## Search among crystals of space group P4/mmm for a given transverse speed of sound

Among 13 crystals of space group P4/mmm, one with a transverse speed of sound of 2.4 km/s, within 0.1 km/s, is sought. The transverse speed of sound is obtained with MACE-MPA-0 in MACE, one candidate per run.

The volume per atom of each candidate is known from earlier calculations and is listed below.

| candidate | volume per atom (Å³) |
|---|---|
| MgZr2P3Cl | 20.365 |
| BaSrRu2O6 | 13.005 |
| NbAl2Ru3 | 14.542 |
| GaCuTeSe | 21.146 |
| NiPdSi4 | 14.975 |
| Ni2Si5 | 13.581 |
| K2TaVO6 | 12.356 |
| ZrNbCN | 11.764 |
| ZrNiSi2 | 14.292 |
| Ba2ZnHgO4 | 19.401 |
| LiMgH2 | 11.684 |
| ZnFe2Co4Si | 11.411 |
| BaHf2PbO6 | 14.625 |

The candidates are crystals of space group P4/mmm. For such crystals of space group P4/mmm, earlier results link a larger volume per atom with a lower transverse speed of sound in most cases. The choice relies on this link.

1. The search starts with NiPdSi4, which gives 2.1 km/s.
2. To bring the value up, Ni2Si5 is calculated next, with a smaller volume per atom of 13.581 Å³. It yields 3.5 km/s.
3. Joining the two most recent results by a straight line indicates a volume per atom of about 14.676 Å³. Among those left, BaHf2PbO6 (14.625 Å³) lies nearest and gives 3.2 km/s.

The search ends without a match. Judging from the results so far and the rule guiding the search, the wanted crystal should have a volume per atom between 14.625 Å³ and 14.975 Å³, but none of the remaining candidates falls in that range. The closest result was that of NiPdSi4, at 2.1 km/s.